The aim here is to find the biaxial strain in the (001) plane at which the isotopically pure lattice thermal conductivity at 300 K of GeO2 (rutile) reaches 23 W/(m K) within 1 W/(m K), using PET-OMat-S calculations in UPET 0.3.1. Runs are available at -1.2, 0, +1.2 and +2.4 % and at no other settings, which means the setting in question can only be one of these.

Starting at 0 %, the calculation gives 34 W/(m K). Since the value is too high and one run cannot indicate the direction, a second calculation is carried out at +1.2 %, with a result of 29 W/(m K). Drawing a straight line through the two most recent points puts the target at roughly +2.6 %, and the run at +2.4 %, the nearest available setting, yields 23 W/(m K). Since the value is within the tolerance, the search ends at this run, having used three runs in total.